# Pressure as a route to a target density of states near the Fermi level in Sb4Te3S3 (Immm)

The pressure is varied until the density of states near the Fermi level of Sb4Te3S3 (Immm) comes to 0.53 states/eV per atom, within 0.01 states/eV per atom. The runs use PBEsol in CP2K 2026.2. The search is limited to the settings 0, 2, 4 and 8 GPa, since runs are possible there and nowhere else.

The first run, at 0 GPa, gives 0.63 states/eV per atom.

The first run used a setting at one end of the range, and its result was too high. Only settings on one side of it remain. The next run uses 2 GPa and gives 0.60 states/eV per atom.

A linear estimate from the last two runs points to about 6.7 GPa. The closest setting on offer is 8 GPa. It gives 0.53 states/eV per atom.

That meets the target within the tolerance, so the search finishes with three runs.